## Adjusting pressure to reach a target lattice parameter a for Mg2CdAg (Heusler)

We sought the pressure at which the lattice parameter a of Mg2CdAg (Heusler) reaches 6.66 Å, within 0.01 Å, using PET-MAD-S 1.6 calculations in UPET. Runs are available at 0, 2, 4 and 8 GPa and at no other settings.

At 0 GPa, the calculated value is 6.73 Å. The current value is too high. As pressure usually shortens the lattice parameters, the appropriate next setting is 4 GPa, and this yields 6.60 Å.

From the last two runs, a linear estimate puts the target at approximately 2.2 GPa. At 2 GPa, the closest available setting, the value is 6.66 Å. With the target of 6.66 Å now matched within the tolerance, the search ends after three runs.